For GaAs (zinc blende), which share of As replaced by P brings the Debye temperature to 325.29 K, give or take 5.00 K? We find out by running PBE+D3(BJ) in GPAW 26.7.0. Keep in mind that the runs are limited to 0, 25, 50, 75 and 100 %.

The first run, at 50 %, gives 370.19 K. This lies above the target. To see which way the value moves, we run at 0 % as well and get 327.70 K. That is within the tolerance, so the search ends here after two runs.